This section searches 12 crystals that contain aluminium for a crystal with a Fermi velocity of 4.1 ×10⁵ m/s, allowing a deviation of 0.2 ×10⁵ m/s. Calculations with vdW-DF-cx in SIESTA are carried out for one candidate after another. Before these calculations, the structures had been relaxed with PBEsol. The mean atomic mass of each candidate is already known and is listed in the table below.

```
candidate  structure  mean atomic mass (u)
AlNiCuRu        P4mm                    63
AlNiCuMo        P4mm                    61
Al2NiRu       P4/mmm                    53
Al3Ni           R-3m                    35
AlAuTe2          R3m                   120
TiAlCoCu        P4mm                    49
AlNiCuIr        P4mm                    85
Al2Ni           Immm                    38
TiAlCo2       P4/mmm                    48
TiAl3         I4/mmm                    32
Al3Cu         I4/mmm                    36
HfAl         WC type                   103
```

For crystals that contain aluminium, earlier results show a general trend: where the mean atomic mass is higher, the Fermi velocity is mostly lower. This trend guides the choice. The first candidate is TiAlCo2, whose Fermi velocity comes out as 2.9 ×10⁵ m/s. This is too low, so the next candidate should have a lower mean atomic mass: Al3Cu, with 36 u. It gives 12.8 ×10⁵ m/s. Since the result is above the target, a crystal with a higher mean atomic mass is chosen next. This is Al2Ni, whose mean atomic mass is 38 u, and its result is 7.5 ×10⁵ m/s. The search ended without a match. Judging from the results so far and the rule that guided the search, the sought crystal should have a mean atomic mass between 38 u and 48 u, but none of the untried candidates falls in that range. The closest result, 2.9 ×10⁵ m/s, belonged to TiAlCo2.